Take Si5SnC6 (P3m1). We change its strain along [11-20] under uniaxial stress until the volume per atom is 11.50 Å³, within 0.02 Å³. The calculations are GFN1-xTB, done in tblite. The catch is that runs exist for -3, -1.5, 0, +1.5 and +3 % and for nothing in between.

The first run is at 0 %. It gives 11.59 Å³. The value came out too high. What we know is that stretching a crystal usually gives it more volume. So -1.5 % is the sensible next step. It gives 11.49 Å³. This meets the target 11.50 Å³ within the tolerance. No more runs are needed. Exactly 11.50 Å³ would lie near -1.35 %. That follows from interpolating between the runs.